**Matching a mean nearest-neighbour distance within crystals of space group P4mm that contain ruthenium**

Among 8 crystals of space group P4mm that contain ruthenium, one with a mean nearest-neighbour distance of 2.591 Å (tolerance 0.004 Å) is wanted. Candidates are calculated singly with MACE-MPA-0 in MACE 0.3.16. The table below lists the known mean atomic mass for every candidate.

```json
[
  {"candidate": "Ti3CoRuMo", "mean atomic mass (u)": 67},
  {"candidate": "Al5Ni2IrRu2", "mean atomic mass (u)": 65},
  {"candidate": "TiPtRu3Si5", "mean atomic mass (u)": 69},
  {"candidate": "CoPdRu2Si8", "mean atomic mass (u)": 49},
  {"candidate": "Al4CoRh2Ru", "mean atomic mass (u)": 59},
  {"candidate": "MnCoPtRu", "mean atomic mass (u)": 103},
  {"candidate": "Al3NiPtRu", "mean atomic mass (u)": 73},
  {"candidate": "ZnPdRuPb", "mean atomic mass (u)": 120}
]
```

The choice of candidate follows a trend seen in earlier results for crystals of space group P4mm that contain ruthenium: a higher mean atomic mass mostly comes with a larger mean nearest-neighbour distance.

Starting with CoPdRu2Si8, we obtain a mean nearest-neighbour distance of 2.398 Å.

The result is below the target. We move to a higher mean atomic mass and try MnCoPtRu (103 u), which gives 2.589 Å.

It is the crystal that was looked for, found after two runs.